A band gap of 4.9 eV, within 0.2 eV, is the target. The 11 candidates are crystals of three elements, and each is calculated individually with HSE06 in VASP. The crystal structures had been relaxed with r2SCAN before these calculations.

The candidates and their known mean atomic masses are listed below.

```
candidate  structure  mean atomic mass (u)
Na2CuF4       P2_1/c                    27
Ga3SbAs2        P3m1                    80
Mg2FeH6        Fm-3m                    12
TaNbO5        P2_1/m                    51
CaMnO2        P4/mmm                    32
Ga6As5P           Cm                    69
ZnSn4Se5      I4/mmm                    94
KZnP        P6_3/mmc                    45
GeC3O8            C2                    20
Sr2AuSb      Heusler                   123
LaMnO3          Pnma                    48
```

For crystals of three elements, earlier results link mean atomic mass and band gap. Those with a higher mean atomic mass mostly have a smaller band gap. This relation guides the choice. Beginning with GeC3O8, the calculated band gap is 6.5 eV. The result is above the target. The next candidate, KZnP, has a higher mean atomic mass of 45 u and gives 1.7 eV. A straight line through the last two points indicates a mean atomic mass of about 28 u, and Na2CuF4, whose mean atomic mass of 27 u is the nearest among the rest, returns 5.0 eV. This crystal is therefore the one that was sought.